## A search over the biaxial strain in the (0001) plane for the strain normal to the plane of GaP (wurtzite)

The target is a strain normal to the plane of -0.516 % for GaP (wurtzite), with a tolerance of 0.050 %, and the setting to be varied is the biaxial strain in the (0001) plane. The calculations are done with r2SCAN in the unnamed code. The calculations are possible at the settings -1.5, -0.75, +0.75 and +1.5 % and at no others.

The search begins at -0.75 %, where the result is 0.260 %. A crystal that is stretched in a plane usually gets thinner across it, as is known from physics. With the current value too high, this fixes the side on which the next setting lies, and +1.5 % was therefore run. Its result was -0.494 %. The value now agrees with the target of -0.516 % within the tolerance, and the search is complete after two runs.